## Matching a wanted ionisation energy among films that contain tin

To find an ionisation energy of 4.641 eV, within 0.200 eV, among 17 films that contain tin, we calculate the ionisation energy of single candidates in turn, with HSE06@PBE in GPAW. The crystal structures used here had been relaxed beforehand with r2SCAN. We start from values of band gap that were already calculated for every candidate:

```
candidate        crystal structure              film  band gap (eV)
Cs2SnBr6(111)                Fm-3m            12.5 Å            2.7
SnSiO4(010)                   Cmmm             6.4 Å            3.5
SnS2(110)                    I-42d            13.6 Å            2.6
Si4GeSn(11-20)                P3m1   4.0 Å, H-capped            2.7
Si5Sn(11-20)                  P3m1   6.0 Å, H-capped            2.1
Zn2SnO4(010)                  Pbam             9.7 Å            3.3
SiSn(0001)                   P-6m2  20.9 Å, H-capped            0.7
Si3Sn(100)                    P2/m  11.4 Å, H-capped            1.2
SnSeS(110)                    Imma             8.0 Å            1.5
MgSnAs2(110)                 I-42d            10.8 Å            1.4
Ge2SnN4(010)                P2_1/m             4.8 Å            0.9
GeSnO4(100)                P-42_1m             4.6 Å            4.3
SnPbTeSe(11-20)                R3m             4.4 Å            1.6
Cs2SnCl6(111)                Fm-3m             6.2 Å            4.4
PbSnS2(010)                   Amm2             8.1 Å            1.7
ZnSnAsP(010)                    Cc             8.1 Å            1.2
SnC(110)               zinc blende  10.8 Å, H-capped            2.4
```

Among films that contain tin, a larger band gap has mostly gone together with a higher ionisation energy in earlier results, and this guides our choice.

The first candidate is PbSnS2(010), and its ionisation energy comes out as 5.571 eV. Since we are above the target, we choose a crystal with a smaller band gap. Ge2SnN4(010), at 0.9 eV, gives 6.668 eV. For Ge2SnN4(010), the result went the wrong way despite the rule of thumb. Clearly the band gap does not decide everything, and the search goes on. Since we are above the target, we choose a crystal with a smaller band gap. SiSn(0001), at 0.7 eV, gives 4.551 eV. That is close enough to the target of 4.641 eV, so this crystal is our answer.